I wanted to find the pressure at which Al5Cu4Ag3 (Cmm2) has a lattice parameter b of 8.120 Å (tolerance 0.020 Å), so I ran VASP with PBEsol at several settings. The settings available to me are 0, 5, 10 and 20 GPa, and nothing in between.

The first calculation was at 0 GPa. It came out at 8.422 Å. The last result was too high, and since pressure usually shortens the lattice parameters, 5 GPa was the sensible next setting. That run gave 8.326 Å. From a linear estimate based on the last two results, the target should lie near 15.7 GPa. I ran the closest available setting, 20 GPa, and got 8.107 Å. Close enough to the target, so I stopped here.